A target formation energy among crystals that contain zinc

Using PBEsol in SIESTA, we calculate the formation energy of 10 crystals that contain zinc one by one until a value of -0.37 eV/atom, within 0.07 eV/atom, turns up. From earlier calculations, the mean nearest-neighbour distance of each candidate is already known:

```
candidate,structure,mean nearest-neighbour distance (Å)
ZnCd3HgTe4Se,C222,2.670
ZnPbTe2,R-3m,2.977
ZnS,P3m1,2.315
ZnGeO2,Cmc2_1,1.932
Zn3Te2Se,Immm,2.721
Mg2ZnCd2Te5,R3m,2.741
Zn3Te2Se,P3m1,2.525
Sc2ZnGeO6,I4/m,1.934
CaZn2SbN,Pmmm,2.331
MgZnGa4O8,F-43m,1.987
```

Among crystals that contain zinc, a larger mean nearest-neighbour distance has mostly gone with a higher formation energy in earlier results, and this guides which candidate we try. For ZnGeO2, the first crystal calculated, the formation energy is -1.27 eV/atom. Because the result is too low, CaZn2SbN is calculated next. Its mean nearest-neighbour distance of 2.331 Å is larger, and it yields -0.37 eV/atom. That matches the target within the tolerance. This crystal is the one we were looking for.